### Selecting a crystal from films with (11-20) faces by its electron affinity

This section asks which of 9 films with (11-20) faces reaches an electron affinity of 2.772 eV, to within 0.100 eV. Candidates are calculated one by one with r2SCAN in VASP 6.6.1. Before these calculations, all structures were relaxed with PBEsol. Earlier calculations give the band gap of every candidate. These values are collected in the table below.

```
candidate          crystal structure                    film  band gap (eV)
Al4AsP3(11-20)                   R3m                   9.8 Å           1.19
MgZnSeS(11-20)                   R3m                   4.0 Å           3.25
CsKZn2P2(11-20)                    –  8 Å, Cs at the surface           1.64
TiSiC2(11-20)                   P3m1                   9.7 Å           1.16
GeTe(11-20)                      R3m                   6.2 Å           0.56
NaYSO(11-20)                    P3m1                   8.5 Å           3.33
AlGa2In2P5(11-20)                R3m                   7.9 Å           1.59
AlGa3As2P2(11-20)                R3m                   3.9 Å           2.05
LiAgCl2(11-20)                   R3m                   4.0 Å           3.84
```

Within films with (11-20) faces, earlier results show a trend. Those whose band gap is larger mostly have an electron affinity that is smaller. This trend guides which candidate is taken next. AlGa2In2P5(11-20) is calculated first. The result is 4.049 eV. Since the result lies above the target, a crystal with a larger band gap is taken next: MgZnSeS(11-20), at 3.25 eV, which gives 3.091 eV. A straight line through the last two points indicates a band gap of about 3.80 eV, and LiAgCl2(11-20), whose band gap of 3.84 eV is the nearest among the rest, returns 2.719 eV. With this result, the target of 2.772 eV is met within the tolerance. The crystal sought has thus been found.